# Which of the crystals that contain iron has the wanted density

Among 10 crystals that contain iron, one with a density of 9.149 g/cm³, within 0.100 g/cm³, is sought. Calculations with EAM in LAMMPS are run one candidate at a time.

The mean atomic mass is known for all candidates. It is listed below.

| candidate | structure | mean atomic mass (u) |
|---|---|---|
| Fe2CoPt | Pmmm | 91 |
| Fe2Ni2Pd3Pt | Pmm2 | 93 |
| Fe3Co3Ni3PdPt2 | Pm | 85 |
| Fe2CoNi | Pmm2 | 57 |
| FeCo3 | P-6m2 | 58 |
| Fe2NiPd | Pmm2 | 69 |
| Fe3Ni | P4/mmm | 57 |
| Fe3Co2Pt | P-3m1 | 80 |
| Fe2Ag3Pd3 | P4mm | 94 |
| FePd | P4/mmm | 81 |

Among crystals that contain iron, a higher mean atomic mass mostly goes with a higher density. This follows from earlier results and guides the search.

1. For Fe2CoNi, the first candidate, the calculated density is 8.374 g/cm³.
2. The value falls short of the target. FeCo3, whose mean atomic mass is higher at 58 u, is calculated next. It gives 8.636 g/cm³.
3. The result is below the target. The next choice is Fe2NiPd, with a higher mean atomic mass of 69 u. It gives 9.180 g/cm³.

This crystal meets the target. The search took three runs.